At which biaxial strain in the (001) plane does the mean nearest-neighbour distance of Al2TlAsC (P4mm) equal 2.2845 Å, within 0.0020 Å? The question is answered by revTPSS calculations in VASP. No settings other than 0, +1, +2 and +3 % are accessible to calculation.

At 0 %, the first run yields 2.2794 Å.

At this stage the result was too low. It is known that stretching a crystal usually moves its atoms apart. Accordingly, the search moved to +1 %, where the calculated value was 2.2887 Å.

Between the adjacent settings 0 % and +1 % the calculated value passes the target of 2.2845 Å, but neither result is within the tolerance. Interpolating linearly gives an estimated setting of about +0.5 %. The closest result obtained is that for +1 %, 2.2887 Å.